Among 13 crystals of space group Pmmm that contain oxygen, we searched for one with a longitudinal speed of sound of 9.6 km/s, within 0.1 km/s, calculating the longitudinal speed of sound with rigid-ion Morse in LAMMPS for one candidate at a time.

The previously known mean atomic mass of the candidates is tabulated below.

```json
[
  {"candidate": "Si2GeSnO8", "mean atomic mass (u)": 31.3},
  {"candidate": "Ti2SiSnO8", "mean atomic mass (u)": 30.9},
  {"candidate": "SiGe2SnO8", "mean atomic mass (u)": 35.0},
  {"candidate": "Si3SnO8", "mean atomic mass (u)": 27.6},
  {"candidate": "BaSrZrSnO6", "mean atomic mass (u)": 53.1},
  {"candidate": "ZrGeO4", "mean atomic mass (u)": 38.0},
  {"candidate": "SiGeSn2O8", "mean atomic mass (u)": 38.8},
  {"candidate": "GeSnO4", "mean atomic mass (u)": 42.6},
  {"candidate": "Zr3GeO8", "mean atomic mass (u)": 39.5},
  {"candidate": "BaSrZrTiO6", "mean atomic mass (u)": 46.0},
  {"candidate": "BaSrTiSnO6", "mean atomic mass (u)": 48.8},
  {"candidate": "TiSiO4", "mean atomic mass (u)": 23.3},
  {"candidate": "ZrSiGeSnO8", "mean atomic mass (u)": 36.6}
]
```

Previous results on crystals of space group Pmmm that contain oxygen showed the mean atomic mass and the longitudinal speed of sound mostly moving in opposite directions, those with a higher mean atomic mass having a lower longitudinal speed of sound. This guided the search.

The calculation for BaSrZrTiO6, the first candidate, yielded 7.3 km/s. As the result was too low, Si3SnO8 followed, with a lower mean atomic mass of 27.6 u. It gave 9.6 km/s. This crystal was therefore identified as the one sought, and the search ended after two runs.